The question was at which pressure TiRuCN (P6_3mc) would have a lattice parameter c of 11.0299 Å, to within 0.0020 Å. Calculations with PBEsol in VASP 6.6.1 were used to answer it. We were able to run the calculations at 0, 2, 4 and 6 GPa and at no other settings.

The first run, at 0 GPa, gave 11.0644 Å. At this point the value was too high. From physics, pressure usually shortens the lattice parameters. Following this, 2 GPa was run next and gave 11.0480 Å.

A linear estimate from the last two runs put the target at about 4.2 GPa. The closest setting available was 4 GPa, and the run there gave 11.0299 Å. The result was within the tolerance, and the search ended here after three runs.